## Which of the films that contain molybdenum meets a target surface energy

Among 12 films that contain molybdenum, which one reaches a surface energy of 3.54 J/m², within 0.05 J/m²? Calculations with LDA in GPAW 26.7.0 go through them one at a time. From previous calculations, the mean nearest-neighbour distance of every candidate is known. The table lists them.

\begin{tabular}{lrrr}
\hline
candidate & crystal structure & film & mean nearest-neighbour distance (Å) \\
\hline
MoSiGe(100) & Pmn2\_1 & 6.7 Å & 2.4855 \\
MoP(11-20) & WC type & 6.4 Å & 2.3772 \\
WMo2(010) & Cmmm & 6.6 Å & 2.6333 \\
MoSi2(001) & I4/mmm & 11.7 Å & 2.5275 \\
WMo(100) & Cmmm & 6.3 Å & 2.5707 \\
Nb2W3Mo2(100) & C2/m & 9.9 Å & 2.6535 \\
WMoSi4(100) & C2/m & 7.8 Å & 2.5136 \\
Nb2W2Mo(100) & C2/m & 12.9 Å & 2.6199 \\
MoO2(001) & P4\_2/mnm & 6.7 Å & 1.8940 \\
TiMoSi4(110) & F222 & 6.0 Å & 2.4292 \\
NbMo(110) & I4\_1/amd & 4.5 Å & 2.5289 \\
TiMo(110) & C2/m & 6.9 Å & 2.5108 \\
\hline
\end{tabular}

Previous results for films that contain molybdenum point to a simple pattern. Where the mean nearest-neighbour distance is larger, the surface energy is mostly higher as well, and the search follows that. The first candidate is NbMo(110), with a surface energy of 2.90 J/m². Since the value falls short, we turn to Nb2W3Mo2(100), with a larger mean nearest-neighbour distance of 2.6535 Å. The result is 3.53 J/m². This crystal fits the target, and the search ends here.